I want the pressure at which V (bcc) has a Fermi velocity of 4.21 ×10⁵ m/s, to within 0.01 ×10⁵ m/s. The runs are r2SCAN calculations in VASP 6.6.1. I can only run the calculations at 0, 1.5, 3 and 6 GPa.

First run at 1.5 GPa: 4.17 ×10⁵ m/s.

The value is below the target, but one point is not enough to know which way to go. At 3 GPa I get 4.21 ×10⁵ m/s.

This is close enough to 4.21 ×10⁵ m/s, and the search ends.